Finding the strain along [1-100] under uniaxial stress at which MgZn5O6 (P3m1) reaches a given uniaxial stress

Which strain along [1-100] under uniaxial stress gives MgZn5O6 (P3m1) a uniaxial stress of -1.86 GPa, to within 0.40 GPa? Calculations with PBEsol in VASP 6.6.1 are used to find out. Consider only -3, -1.5, +1.5 and +3 %, since runs at any other setting are not possible here.

A first calculation at +3 % gives 3.65 GPa.

With the value too high, the next setting is chosen on the side indicated by the fact that more stretching needs more tensile stress. This is +1.5 %, and the result is 1.79 GPa.

A straight line through the last two runs reaches the target at about -1.4 %. The nearest available setting is -1.5 %, which gives -1.77 GPa.

Since this agrees with the target -1.86 GPa within the tolerance, the search stops here.